I looked for the biaxial strain in the (001) plane at which ZrAlB4 (Pmmm) has a minimum optical phonon frequency of 134.2 cm⁻¹, within 2.0 cm⁻¹. The runs used PBE in VASP. Keep in mind that the settings are limited to -1, 0, +1 and +2 %.

At 0 %, the result was 147.7 cm⁻¹. That is too high. One run doesn't tell which way to go, so I ran a second one at +1 %. It gave 133.2 cm⁻¹. This lies within the tolerance of the target. The search took two runs.